The task: find, among 12 crystals that contain selenium, a crystal whose formation energy is -0.524 eV/atom, within 0.020 eV/atom. Each candidate gets its own revPBE+D3(BJ) calculation in CP2K.

The table lists the mean atomic mass of each candidate, which we already know.

| candidate | structure | mean atomic mass (u) |
|---|---|---|
| In2Se3 | P3m1 | 93 |
| AlGaIn2Se6 | P-6m2 | 80 |
| Cd4Se3S | P-43m | 90 |
| In2Se3 | Imm2 | 93 |
| InPbSe2 | P4/mmm | 120 |
| CdHgSeS | R3m | 106 |
| AlGa2InSe6 | R3 | 76 |
| Zn2Hg2SeS3 | P3m1 | 88 |
| AlInSe3 | P6_3/mmc | 76 |
| Cd4Te2SeS | Pm | 102 |
| TeSe | zinc blende | 103 |
| Hg4Te3Se | P-43m | 158 |

Earlier results for crystals that contain selenium show that those with a higher mean atomic mass mostly have a higher formation energy. We use this to guide the choice.

1. For AlGaIn2Se6, our first candidate, the formation energy is -0.470 eV/atom.
2. Too high. A lower mean atomic mass should help, so we try AlGa2InSe6 (76 u) and get -0.528 eV/atom.

This crystal meets the requirement, and we end the search.